At which biaxial strain in the (001) plane does the density of WMo3Se4S4 (Pm) reach 7.05 g/cm³, within 0.02 g/cm³? Calculations with PBE+D3(BJ) in VASP answer this. Calculations can be done at -3, -2, -1 and 0 % and at no other setting.

At 0 %, the first run gives 6.81 g/cm³. It is known that stretching a crystal usually lowers its density. With the current value too low, the search continues at -2 %, which yields 7.04 g/cm³. This agrees with 7.05 g/cm³ to within the tolerance, and the search is complete.